Selection from crystals that contain oxygen by band gap

This search targets a band gap of 5.0 eV, within 0.2 eV, among 12 crystals that contain oxygen. Each candidate is calculated separately with HSE06+D3(BJ) in VASP 6.6.1. Prior relaxation of the structures used PBEsol. The following table gives the known mean atomic mass of every candidate.

| candidate | mean atomic mass (u) |
|---|---|
| BaSrCu4O4 (I-4m2) | 54 |
| Mg3ZnO4 (R-3m) | 25 |
| MgZnO2 (P3m1) | 30 |
| AlInO3 (R3c) | 38 |
| SnPb3O8 (Immm) | 72 |
| KBe2BO3F2 (R-3c) | 17 |
| Bi2SeO2 (I4/mmm) | 106 |
| Ca2SO (P4/mmm) | 32 |
| LaCeO3 (P3m1) | 65 |
| CdGeO3 (R-3c) | 47 |
| SiGeO4 (C2/m) | 27 |
| GeO2 (P3_221) | 35 |

Earlier results for crystals that contain oxygen show that a higher mean atomic mass mostly goes with a smaller band gap, which guides the choice of candidates.

1. The search begins with AlInO3. Its calculated band gap is 4.1 eV.
2. Since the value lies below the target, we choose Mg3ZnO4, a crystal with a lower mean atomic mass (25 u). It returns 5.1 eV.

The search concludes with this crystal, which matches the target.